# Finding a target elastic constant C13 within crystals of space group R3

Among 12 crystals of space group R3, I search for an elastic constant C13 of 118 GPa within 4 GPa, using PET-OMat-S in UPET 0.3.1 for one candidate after another. The volume per atom of each candidate is known from earlier calculations and is listed below.

| candidate | volume per atom (Å³) |
|---|---|
| Ru4SiSn3 | 16.6 |
| HfTi2MnO6 | 11.5 |
| VAl3O6 | 9.3 |
| Sc2AlFeO6 | 10.7 |
| Cr2BiAsO6 | 12.6 |
| Co3PtSi4 | 11.8 |
| Si3Pb3N8 | 13.2 |
| MnRu3Ge4 | 14.5 |
| HfZnFe2O6 | 11.2 |
| AlGa5Sb3As3 | 27.0 |
| Sc2AlGaO6 | 10.6 |
| MgTiSb2S6 | 22.7 |

Among crystals of space group R3, those with a larger volume per atom have mostly shown a lower elastic constant C13 in earlier results. I relied on this when selecting candidates. Starting with AlGa5Sb3As3, I obtain an elastic constant C13 of 20 GPa. The last result falls short, so I turn to Si3Pb3N8, whose volume per atom of 13.2 Å³ is smaller. This gives 100 GPa. A linear estimate gives a volume per atom of about 10.1 Å³. The nearest remaining candidate is Sc2AlGaO6 with 10.6 Å³, and its result is 111 GPa. The result is too low. I move to a smaller volume per atom and try VAl3O6 (9.3 Å³), which gives 119 GPa. So this crystal is the one I was looking for, found after four runs.